Out of 10 crystals that contain tantalum, the aim was to find one with a density of states near the Fermi level of 0.27 states/eV per atom, allowing 0.02 states/eV per atom. Candidates were calculated one after another with AM05 in VASP 6.6.1. From earlier calculations, the mean nearest-neighbour distance was available for all candidates, as shown here.

| candidate | mean nearest-neighbour distance (Å) |
|---|---|
| Ti2TaC3 (P-3m1) | 2.167 |
| Sr2ZrTaO6 (P4/mmm) | 2.193 |
| Ta3B2 (P4/mbm) | 2.231 |
| Ta3Mn3Sn2 (P-6m2) | 2.691 |
| TaGeSnC (Pmm2) | 2.235 |
| TaWMo2P4 (Amm2) | 2.439 |
| Ta3Co3Si2Ge (P-6) | 2.423 |
| TaMo3 (Pm-3n) | 2.599 |
| TiTaMo (P3m1) | 2.710 |
| TaMo2N3 (P-62m) | 2.177 |

Earlier data on crystals that contain tantalum showed a larger mean nearest-neighbour distance mostly paired with a higher density of states near the Fermi level. The next candidate was chosen with this in mind.

A first run was made for TiTaMo, giving 1.12 states/eV per atom. The last value exceeded the target, so Ti2TaC3, with its smaller mean nearest-neighbour distance of 2.167 Å, was calculated next, giving 0.26 states/eV per atom. This crystal met the target within the tolerance, and the search ended after two runs.